## Tuning the mean nearest-neighbour distance of ZnS (P6_3mc) by strain along [0001] under uniaxial stress

At which strain along [0001] under uniaxial stress does the mean nearest-neighbour distance of ZnS (P6_3mc) reach 2.362 Å, within 0.001 Å? We answered this with calculations using PBE in GPAW. Calculations are available only at 0, +1.5, +3 and +4.5 %, so the answer is limited to these settings.

A first calculation at 0 % yields 2.355 Å.

Given that stretching a crystal usually moves its atoms apart, a value that is too low points toward +1.5 %, and the run there gave 2.359 Å.

From a straight line through the two latest points, the target should lie at about +2.6 %. The closest setting, +3 %, gives 2.362 Å.

The target, 2.362 Å, is thus reached within the tolerance after three runs, and the search ends.

All of these runs are collected in the following table in the order in which they were carried out.

```
strain (%)	mean nearest-neighbour distance (Å)
0	2.355
1.5	2.359
3	2.362
```